Which of 14 crystals that contain calcium has an elastic constant C11 of 125.5 GPa, within 9.0 GPa? To answer this, candidates are calculated one after another with PBE in VASP 6.6.1. Values of formation energy from earlier calculations are collected for all candidates in the following table.

| candidate | formation energy (eV/atom) |
|---|---|
| CaPd (CsCl type) | -0.658 |
| CaSn3S4 (Pm-3m) | -0.857 |
| CaSiO3 (cubic perovskite) | -2.796 |
| CaLi2MgP2O8 (P-3) | -2.622 |
| CaLiMg2 (P4/mmm) | -0.061 |
| BaCaSn2O6 (P4/mmm) | -2.148 |
| Ca6SnPbO2 (Fm-3m) | -1.597 |
| K2Ca2BiAs (P4mm) | -0.768 |
| CaPt2 (cubic Laves) | -0.935 |
| CaHg (CsCl type) | -0.564 |
| Ca2NCl (P-3m1) | -1.510 |
| K2Ca2SbAs (P4mm) | -0.821 |
| CaSnO3 (R-3) | -2.266 |
| CaTiTeO2 (P4/mmm) | -1.934 |

The next candidate was chosen using a trend from earlier results for crystals that contain calcium: a higher formation energy mostly goes with a lower elastic constant C11.

Starting with CaLi2MgP2O8, the calculated elastic constant C11 is 159.4 GPa. The value lies above the target. The next candidate, CaSnO3, has a higher formation energy of -2.266 eV/atom and gives 224.9 GPa. Contrary to the rule of thumb, the result for CaSnO3 is further from the target. This means the formation energy is not all that counts, and another candidate is needed. Since the value is too high, the next candidate is Ca2NCl, with a higher formation energy of -1.510 eV/atom. Its result is 118.0 GPa. The search stopped here, since this crystal gives the required value within the tolerance.